This search concerns Al5As4P (I-4): which biaxial strain in the (001) plane brings its minimum direct gap to 1.41 eV, within 0.03 eV? Each run is a calculation with PBEsol in VASP. The available settings are limited to -4.5, -3, -1.5 and 0 %, and no runs can be made at other values.

The first run, at 0 %, gives 1.77 eV. The first value, obtained at the extreme setting, exceeds the target. Only one side is left open, and the next run, with −1.5 %, gives 1.60 eV. By a linear estimate from the last two runs, the target lies near −3.2 %. The closest available setting, −3 %, gives 1.43 eV. This value meets the tolerance, and no further runs are needed.